### In search of the right share of Cd replaced by Hg: the lattice parameter c of Cd5Te4Se (I-4)

The aim here is to find the share of Cd replaced by Hg at which Cd5Te4Se (I-4) attains a lattice parameter c of 6.438 Å, to within 0.002 Å. The answer comes from calculations with PBEsol, run in VASP 6.6.1. Within this study, a crystal can be computed at 0, 20, 60, 80 and 100 % only.

Starting at 100 % gives a value of 6.445 Å. Since the first run already used an extreme setting and its result came out too high, there was no choice about the direction of the next step. That step was 80 %, with a result of 6.439 Å. With this result inside the tolerance, the search is complete after two runs.